Elastic constant C12 across crystals that contain barium

There are 9 crystals that contain barium to choose from. We want one whose elastic constant C12 is 25.1 GPa, to within 2.0 GPa. The elastic constant C12 is calculated for each candidate in turn, with MACE at the MACE-MPA-0 level. The formation energy of every candidate is already known from earlier calculations. Here they are.

```
candidate   structure  formation energy (eV/atom)
BaTi2SnO6       Fm-3m                     -2.7883
BaBe2As2       I4/mmm                     -0.6185
BaPbO2         P4/mmm                     -1.8410
BaTiAl2O6      P4/mmm                     -2.6608
BaSr2Ge3O9     P4/mmm                     -2.2988
Ba3ZrPb2O9      P-3m1                     -2.3577
Ba2HfTiO6       Fm-3m                     -3.3716
Ba2TaPbO6      P4/mmm                     -2.5328
BaBe3O4         P-62c                     -2.8283
```

The choice is guided by earlier results for crystals that contain barium. They show that a higher formation energy mostly comes with a lower elastic constant C12.

The first candidate is BaBe3O4. Its elastic constant C12 comes out as 94.6 GPa.

This is too high. So we pick a crystal with a higher formation energy: BaPbO2, at -1.8410 eV/atom. It gives 59.1 GPa.

From a linear estimate, the target sits at a formation energy of about -0.8954 eV/atom. BaBe2As2 (-0.6185 eV/atom) is the closest candidate left. We get 25.3 GPa.

This crystal matches the target within the tolerance. The search is done.